Using PBEsol in VASP 6.6.1, we go through 11 sulfur-doped crystals one by one, looking for a substitution energy of 2.0 eV within 0.1 eV.

Below is the change in volume per atom of each candidate, as found in earlier calculations.

```
candidate    crystal structure                     defect  change in volume (%)
MoN                   P6_3/mmc  S-doped, cell of 32 atoms                  2.79
NiTeSe                    P3m1  S-doped, cell of 27 atoms                 -1.33
Nb2MoN3                  P-6m2  S-doped, cell of 24 atoms                  3.60
In2CdSe4                 P-42m  S-doped, cell of 28 atoms                 -0.70
NiSe2                     Pa-3  S-doped, cell of 24 atoms                 -1.00
Tl2BiSb                 P4/mmm  S-doped, cell of 32 atoms                 -1.70
Hf2Ti2CN3               P4/mmm  S-doped, cell of 32 atoms                  2.93
AlGa3In2Sb6               P3m1  S-doped, cell of 36 atoms                 -0.85
Mg2SiGeN4                 P2_1  S-doped, cell of 32 atoms                  4.20
TiN                  rock salt  S-doped, cell of 32 atoms                  3.75
Cs2BrCl                 P4/mmm  S-doped, cell of 32 atoms                  0.29
```

For sulfur-doped crystals, earlier calculations suggest that the change in volume per atom and the substitution energy tend to rise together: a larger change in volume per atom mostly means a higher substitution energy. That guides which candidate to try.

The search begins with S-doped Hf2Ti2CN3. Its substitution energy is 0.3 eV. Too low a value calls for a larger change in volume per atom. The candidate S-doped TiN, with 3.75 %, is calculated next and gives 3.0 eV. A linear estimate based on the last two results gives a change in volume per atom of roughly 3.45 %. Among those left, S-doped Nb2MoN3 is closest at 3.60 %. Its result is 2.0 eV. This is the crystal we were looking for, so the search stops here.